Finding the biaxial strain in the (010) plane at which Pd5IrSi2Ge (Amm2) has the required density

For Pd5IrSi2Ge (Amm2), the biaxial strain in the (010) plane that gives a density of 10.45 g/cm³, within 0.02 g/cm³, is sought here with PBE in VASP. The accessible settings are limited to -3, -1.5, 0, +1.5 and +3 %, and no intermediate values can be run.

At 0 %, the first run gives 10.56 g/cm³.

Because stretching a crystal usually lowers its density, a value that is too high indicates which side to search next. The choice is +1.5 %, giving 10.45 g/cm³. The search is complete, since this value is within the tolerance.